**Hunting through crystals that contain oxygen for a target volume per atom**

Which of 9 crystals that contain oxygen has a volume per atom of 17.8 Å³, within 0.3 Å³? I calculated the volume per atom with PBE+D4+U in VASP 6.6.1, one candidate at a time.

The mean atomic mass is already known for all candidates, as listed here:

```
candidate	mean atomic mass (u)
ZnAlInO4 (R3m)	39
InBiO2 (P4mm)	89
ZnO (zinc blende)	41
AuBiO2 (P4mm)	109
HgBiO2 (P4mm)	110
MgAlInO4 (R3m)	33
CuBiO2 (P4mm)	76
AlInCdO4 (R3m)	45
AgBiO2 (P4mm)	87
```

Earlier results offer a useful hint for crystals that contain oxygen. Those with a higher mean atomic mass mostly also have a larger volume per atom, so I chose with that in mind.

1. The first candidate is CuBiO2, and its volume per atom comes out as 14.0 Å³.
2. That is too low, so next comes a crystal with a higher mean atomic mass: HgBiO2, with 110 u. It gives 17.9 Å³.

With this, the search is over: this crystal is the one I was after.